Among 12 crystals of space group I4/mmm, we seek one with a volume per atom of 17.556 Å³ within 0.600 Å³. The volume per atom is calculated for one candidate at a time with PBE in GPAW.

For every candidate, the mean atomic mass is available beforehand and is summarized in the table.

| candidate | mean atomic mass (u) |
|---|---|
| Ga2Fe9Si | 56 |
| LuFe2Si2 | 69 |
| Fe2Ni | 57 |
| Re2MoO9 | 51 |
| LaFe2Si2 | 61 |
| Al2Sn | 58 |
| CsAuI3 | 142 |
| LaCo2Ge2 | 80 |
| NbPd3 | 103 |
| PdIr2 | 164 |
| ZrPb3 | 178 |
| TiTaAl2 | 71 |

As earlier results for crystals of space group I4/mmm show, candidates whose mean atomic mass is higher usually have a volume per atom that is larger as well. The search is steered by this trend.

The search starts with CsAuI3, which gives 44.838 Å³.

The result being too high, the search proceeds to Re2MoO9, whose mean atomic mass of 51 u is lower. It returns 13.551 Å³.

From a straight line through the last two results, a mean atomic mass of about 63 u is expected to meet the target. The remaining candidate nearest to this is LaFe2Si2, at 61 u, giving 16.415 Å³.

Drawing a straight line through the last two points, the target corresponds to a mean atomic mass near 65 u. Of those left, LuFe2Si2 is closest at 69 u, and its result is 14.562 Å³.

The result for LuFe2Si2 moved away from the target, contrary to the rule of thumb, indicating that the mean atomic mass is not the only factor. The search continues. With the result too low, LaCo2Ge2 is selected for its higher mean atomic mass (80 u). Its calculated value is 17.300 Å³.

LaCo2Ge2 meets the target with 17.300 Å³, after five runs.